Which of the crystals of space group I-42d has the wanted band gap

The target was a band gap of 0.7 eV, within 0.1 eV, and the candidates were 12 crystals of space group I-42d. I calculated them one at a time with r2SCAN in VASP 6.6.1. Values of formation energy for all candidates were available from earlier calculations, as follows:

```json
[
  {"candidate": "BeGeAs2", "formation energy (eV/atom)": -0.2501},
  {"candidate": "ZnSnP2", "formation energy (eV/atom)": -0.2699},
  {"candidate": "Mg2GeO4", "formation energy (eV/atom)": -2.5269},
  {"candidate": "Cd2SeS", "formation energy (eV/atom)": -0.7713},
  {"candidate": "MgSnAs2", "formation energy (eV/atom)": -0.4212},
  {"candidate": "ZnSiAs2", "formation energy (eV/atom)": -0.2815},
  {"candidate": "TiZnN2", "formation energy (eV/atom)": -1.0878},
  {"candidate": "CaGeH2O4", "formation energy (eV/atom)": -1.9906},
  {"candidate": "LiAlSe2", "formation energy (eV/atom)": -1.2696},
  {"candidate": "LiInSe2", "formation energy (eV/atom)": -1.0503},
  {"candidate": "AlAuTe2", "formation energy (eV/atom)": -0.3522},
  {"candidate": "NaGaS2", "formation energy (eV/atom)": -1.1426}
]
```

I relied on a trend seen in earlier results for crystals of space group I-42d: a higher formation energy mostly came with a smaller band gap. The search began with Mg2GeO4, for which I got 3.9 eV. Since the value was too high, I went for LiInSe2, with a higher formation energy of −1.0503 eV/atom. It came out at 2.1 eV. That was too high, so I took a crystal with a higher formation energy next: AlAuTe2, with a formation energy of −0.3522 eV/atom. It gave 0.7 eV. That matched the target of 0.7 eV within the tolerance, which made this crystal the answer.